At what biaxial strain in its plane does MoSeS (single layer) reach a mean nearest-neighbour distance of 2.4288 Å, within 0.0040 Å? To find out, I run calculations with Stillinger-Weber in LAMMPS. For reference, the settings that can be run are -3, -1.5, 0, +1.5 and +3 %. Values in between cannot be computed directly.

The run at +1.5 % comes out at 2.4453 Å. So far the result is too high. It is known that stretching a crystal usually moves its atoms apart. That points to 0 % as the next setting, and it gives 2.4275 Å.

That is close enough to the target of 2.4288 Å, and the search stops after two runs. Interpolated between the runs, 2.4288 Å exactly corresponds to roughly +0.11 %.